### Finding the strain along [001] under uniaxial stress that gives CoNi3Si8 (Cmmm) a chosen volume per atom

At which strain along [001] under uniaxial stress does the volume per atom of CoNi3Si8 (Cmmm) reach 13.043 Å³, to within 0.010 Å³? Calculations with PBE in VASP are used to find out. A run may be requested at -3, -1.5, 0, +1.5 and +3 %, but not at any other setting.

At -1.5 %, the starting point, the result is 13.095 Å³. As things stand the result is too high. We know that stretching a crystal usually gives it more volume, and this points towards -3 %. That setting gives 13.046 Å³. Since this is close enough to 13.043 Å³, the search ends at this point.